At which thickness of a film with (001) faces does the density of states near the Fermi level of ZrHf2C3 (Immm) come to 0.279 states/eV per atom, within 0.008 states/eV per atom? I tried to answer this with PBEsol calculations in GPAW. The settings available to me were limited to 4.9, 9.8, 14.7 and 19.6 Å.

I began with 14.7 Å, which gives 0.300 states/eV per atom. The value is above the target. With only one point I cannot yet tell the direction, so my second run is at 4.9 Å, giving 0.526 states/eV per atom. That made things worse, so the next run is at 19.6 Å, on the opposite side. It gives 0.279 states/eV per atom. Since this is within the tolerance, there was no need for another run.